The pressure is sought at which Sn2TeSe (R-3m) has a volume per atom of 27.05 Å³, within 0.20 Å³, using calculations with PET-OMat-S in UPET 0.3.1. No settings other than 0, 1.5, 3 and 6 GPa were accessible to the calculations.

Starting at 0 GPa, the result is 30.18 Å³. It is known that pressure lowers the volume per atom. As the current value is too high, the next run uses 1.5 GPa and gives 29.25 Å³. By a linear estimate from the last two runs, the target lies at about 5.0 GPa. The nearest setting, 6 GPa, yields 27.08 Å³. The search thus ends after three runs, the target of 27.05 Å³ being met within the tolerance.